Using AM05 in SIESTA 5.4.2, we look for the strain along [0001] under uniaxial stress at which GaAs (wurtzite) reaches a density of 5.046 g/cm³, allowing a deviation of 0.007 g/cm³. The calculations can only be run at the following settings: 0, +1.2, +2.4 and +3.6 %.

At 0 %, the starting point, the result is 5.176 g/cm³.
Our current result is too high. We know from physics that stretching a crystal usually lowers its density. This points to +2.4 % as the next setting, and the calculation gives 5.090 g/cm³.
From a straight line through the two latest points, the target should lie near +3.6 %. The closest setting available, +3.6 %, yields 5.044 g/cm³.
This agrees with the target within the tolerance, which concludes the search.